# Data for crystals that contain hafnium: locating a given band gap

The aim is to find which of 13 crystals that contain hafnium has a band gap of 3.940 eV, to within 0.100 eV. The band gap is calculated with G0W0@PBE in VASP 6.6.1, one candidate at a time. The structures used had previously been relaxed with PBEsol. The mean atomic mass of each candidate is already known and is listed below.

| candidate | structure | mean atomic mass (u) |
|---|---|---|
| Hf3SiO8 | C2/m | 57.6 |
| Zr2HfTiO8 | Pm | 44.7 |
| HfTiO4 | P4/nbm | 48.4 |
| HfTiSe2S2 | C2 | 74.7 |
| BaZrHfPbO6 | Pmmm | 71.0 |
| HfZn2SiO6 | R3 | 43.3 |
| HfZn2GeO6 | R3 | 47.8 |
| HfTiO4 | Pnc2 | 48.4 |
| HfSiO4 | I-4m2 | 45.1 |
| HfTiO4 | Pmmn | 48.4 |
| Hf3GeO8 | P-4m2 | 61.3 |
| HfTiPb2S6 | Amm2 | 83.3 |
| HfTiPb2O6 | Amm2 | 73.7 |

Previous work on crystals that contain hafnium shows that a higher mean atomic mass usually goes with a smaller band gap. Within crystals that contain hafnium, this serves as a guide when choosing which candidate to calculate. For HfTiPb2S6, the first candidate, the band gap comes out at 1.421 eV. This is too low, so the next candidate has a lower mean atomic mass: Hf3SiO8, with 57.6 u. It gives 4.388 eV. A straight line through the last two results puts the target at a mean atomic mass of about 61.5 u. Of the candidates left, Hf3GeO8 comes closest (61.3 u), and it gives 2.451 eV. The search ends here without a result. By the rule applied and the data gathered, the mean atomic mass of the wanted crystal ought to lie between 57.6 u and 61.3 u. No remaining candidate has a value in this window. The closest approach was 4.388 eV, for Hf3SiO8.